To see where the density of ScAs (rock salt) comes to 4.71 g/cm³ within 0.02 g/cm³, I varied the biaxial strain in the (001) plane and calculated each case with MACE-MPA-0 in MACE 0.3.16. Any run I do has to be at one of -2.4, -1.2, 0, +1.2 and +2.4 %, as no other settings are possible.

Starting at 0 %, I got a value of 4.81 g/cm³. The value so far was too high. Since stretching a crystal usually lowers its density, I knew which side to go to, and the next run at +2.4 % gave 4.63 g/cm³. A linear estimate from the two latest runs gives about +1.3 %. The nearest available setting is +1.2 %, and there the result was 4.72 g/cm³. Close enough to the target, so I stopped here.